Using r2SCAN in VASP 6.6.1, I vary the biaxial strain in the (001) plane until the minimum direct gap of In2Ge2O7 (Fd-3m) is 1.819 eV to within 0.040 eV. The settings open to me are 0, +1.2, +2.4 and +3.6 %, and nothing else.

The first run, at 0 %, gives 2.087 eV.

My starting point was already at the end of the range, and the result there was too high. That leaves only one direction to go, so the next run was +1.2 %, which gave 1.840 eV.

This is within tolerance, so the search ends after two runs.